**Finding the strain along [100] under uniaxial stress that gives BaCaZr2O6 (Imm2) a target volume per atom**

The aim is to find the strain along [100] under uniaxial stress that brings the volume per atom of BaCaZr2O6 (Imm2) to 14.232 Å³, with a tolerance of 0.008 Å³. Runs were done with PBE in VASP 6.6.1. Only a fixed set of settings can be used for the runs, namely -2.25, -1.5, -0.75 and 0 %.

At 0 %, a value of 14.287 Å³ is obtained. The value so far is too high. Since stretching a crystal usually gives it more volume, the next run uses −0.75 %, which gives 14.237 Å³. This meets the target: at −0.75 %, 14.237 Å³ is obtained, after two runs in total.